The density of Cu (hcp) is to reach 9.62 g/cm³ within 0.02 g/cm³. The biaxial strain in the (0001) plane needed is found by calculations with LDA in GPAW 26.7.0. The available settings are limited to -2, -1, 0, +1 and +2 %.

The first run, at +1 %, gives 9.49 g/cm³.

It is known that stretching a crystal usually lowers its density. With the value too low, this favours -1 %, which gives 9.74 g/cm³.

A straight line through the last two runs reaches the target at about 0.0 %. The nearest available setting, 0 %, gives 9.61 g/cm³.

The search is complete after three runs, as this result lies within tolerance.